## A crystal with a chosen volume per atom among crystals that contain cadmium

Task: among 13 crystals that contain cadmium, find one with a volume per atom of 31.501 Å³, within 0.400 Å³. Method: Stillinger-Weber. Program: LAMMPS. One candidate per run.

The candidates, with their known mean atomic mass:

| candidate | structure | mean atomic mass (u) |
|---|---|---|
| Zn3Cd3SeS5 | P3m1 | 64 |
| Cd5Te4Se | I-4m2 | 115 |
| Zn3CdS4 | Pm | 55 |
| Cd2SeS | Cm | 84 |
| Zn3Cd8HgSe10S2 | P1 | 90 |
| Cd4HgTe4Se | R3m | 124 |
| Cd4Te3S | Cm | 108 |
| ZnCd2SeS2 | Cm | 72 |
| Cd2TeSe | P6_3mc | 108 |
| Zn2Cd3HgSe6 | Cm | 95 |
| Zn3Cd2Se4S | R3m | 77 |
| Cd4Hg2Te5Se | P3m1 | 131 |
| ZnCd4Te4Se | R3m | 110 |

The choice uses a trend seen before in crystals that contain cadmium. Crystals of this kind with a higher mean atomic mass mostly have a larger volume per atom.

Start with Zn2Cd3HgSe6. The run gives 26.020 Å³.

Below the target. Next candidate: Cd4HgTe4Se, with a higher mean atomic mass of 124 u. Result: 32.596 Å³.

A straight line through the last two results puts the target at a mean atomic mass of about 119 u. Of the candidates left, Cd5Te4Se comes nearest with 115 u, and it gives 32.660 Å³.

The result for Cd5Te4Se moved away from the target. This goes against the rule of thumb. So the mean atomic mass is not all that counts. The search goes on. Because the result is too high, Cd4Te3S is calculated next, as its mean atomic mass of 108 u is lower. It gives 31.513 Å³.

It matches 31.501 Å³ within the tolerance. The search ends with this crystal.